This entry determines, by PBE+D3(BJ) calculations in the unnamed plane-wave code, the share of Se replaced by S at which HfSe2 (CdI2 type) attains a band gap of 0.329 eV within 0.020 eV. For this question I am restricted to runs at 0, 16.7, 50, 83.3 and 100 %.

The first run, at 50 %, gives 0.537 eV. That is too high, and one run does not show which way to go, so I make a second run at 0 %. It gives 0.267 eV. From the last two runs, a straight line points to about 11 %. At 16.7 %, the nearest available setting, the result is 0.364 eV. I end the search without a match. Between 0 % and 16.7 %, two neighbouring settings, the result passes 0.329 eV, yet both fall outside the tolerance. Of the two, 16.7 % comes closest with 0.364 eV. Interpolating linearly, I place the target at about 11 %.